### Dependence of the lattice parameter c of Y2TaNbO8 (P2) on the pressure

At what pressure does the lattice parameter c of Y2TaNbO8 (P2) come to 5.27 Å, within 0.01 Å? To find out, calculations were run with PBE in Quantum ESPRESSO. Calculations are available only at the settings 0, 4, 8 and 12 GPa.

At 0 GPa, the first calculation yields 5.34 Å. The value so far is too high. Since pressure usually shortens the lattice parameters, the next run used 4 GPa, which gave 5.30 Å. A linear estimate from the last two results places the target near 7.0 GPa. The closest setting that can be used is 8 GPa, and it yields 5.27 Å. This is close enough to the target of 5.27 Å, and the search stops.